Searching among crystals that contain carbon for a given formation energy

Which of 15 crystals that contain carbon has a formation energy of 0.740 eV/atom, within 0.080 eV/atom? To answer this, we calculate the formation energy of one candidate after another with LDA in SIESTA 5.4.2.

The table below lists the volume per atom of the candidates, as obtained in earlier calculations.

| candidate | structure | volume per atom (Å³) |
|---|---|---|
| SiSn3C4 | P3m1 | 14.3 |
| GeSn2C | R3m | 21.8 |
| GeSn4C | Imm2 | 25.5 |
| TiTaAlC | P6_3mc | 13.6 |
| HfTi2MoC4 | C2/m | 10.3 |
| Si3Ge2C | P3m1 | 17.1 |
| Hf2VWC4 | C2/m | 10.6 |
| Ta4NbWC2N4 | Imm2 | 11.1 |
| Ti3Ta3Al2C4 | P-3m1 | 12.5 |
| Zr3Ta3Ge2C4 | P3m1 | 16.9 |
| Ti2Ta2CN3 | Cm | 11.6 |
| Si7Ge3PbC5 | Pm | 14.3 |
| Ta2W2CN3 | Cm | 12.2 |
| NbGeSnC | R3m | 18.6 |
| TaNbCN | R3m | 10.7 |

The choice is guided by a tendency seen in earlier results for crystals that contain carbon: a larger volume per atom mostly goes with a higher formation energy.

The first candidate is TaNbCN. Its formation energy comes out as -1.183 eV/atom. Too low a value calls for a larger volume per atom. The next candidate is GeSn2C, at 21.8 Å³, and it yields 0.691 eV/atom. The result matches the target of 0.740 eV/atom within the tolerance, so this is the crystal we were looking for.